**Tuning the minimum direct gap of Al2CuAgTe4 (I-42m) by thickness of a film with (100) faces**

At what thickness of a film with (100) faces is the minimum direct gap of Al2CuAgTe4 (I-42m) equal to 0.73 eV, within 0.02 eV? N12 calculations in VASP give the answer. The structures used here are HSE06 relaxations. The search is limited to 6.1, 9.1, 12.1 and 15.2 Å, as runs at other settings are not possible.

The first run, at 15.2 Å, gives 0.62 eV. Starting at the extreme setting left a value that is too low. Every remaining setting lies on one side. The next run uses 12.1 Å and gives 0.72 eV. This meets the target of 0.73 eV within the tolerance, and the search ends after two runs.